Finding the biaxial strain in the (0001) plane that gives AlGaO3 (R32) a wanted minimum direct gap

We look for the biaxial strain in the (0001) plane that brings the minimum direct gap of AlGaO3 (R32) to 3.833 eV, allowing a deviation of 0.020 eV. The runs are PBEsol calculations carried out in SIESTA. Here the available settings are 0, +0.5, +1 and +1.5 %, and results exist for no others.

At 0 %, the first run gives a value of 3.924 eV.
We started at one end of the available settings, and the value there is too high. Only the settings on the opposite side can help, so the next run uses +1 % and yields 3.699 eV.
Drawing a straight line through the last two results, we expect the target near +0.40 %. We therefore run at +0.5 %, the closest available setting, and obtain 3.838 eV.
Since this lies within the tolerance of the target value, we stop here, having made three runs in total.